The question is at which pressure the lattice parameter a of LaAlCu2O4 (C2/m) reaches 11.2958 Å, within 0.0060 Å. I answered it with PBEsol calculations in VASP. My runs are limited to 0, 2.5, 5 and 10 GPa, with nothing in between.

First I tried 10 GPa. That gives 11.2056 Å.

The result so far is too low, and pressure usually shortens the lattice parameters. That points to 2.5 GPa, and the run there gave 11.2958 Å.

That falls inside the tolerance, and the search took two runs in total.